Using VASP 6.6.1 with BEEF-vdW, we vary the biaxial strain in the (0001) plane for GaBAsP (R3m) until its density comes to 4.25 g/cm³, within 0.01 g/cm³. Calculations can be done at -1.2, 0, +1.2 and +2.4 % only, which sets the resolution of the answer.

We start at +1.2 % and obtain 4.33 g/cm³. The value so far is too high. Since stretching a crystal usually lowers its density, the next run moves to +2.4 %. It gives 4.25 g/cm³. This is within the tolerance, so the search stops here.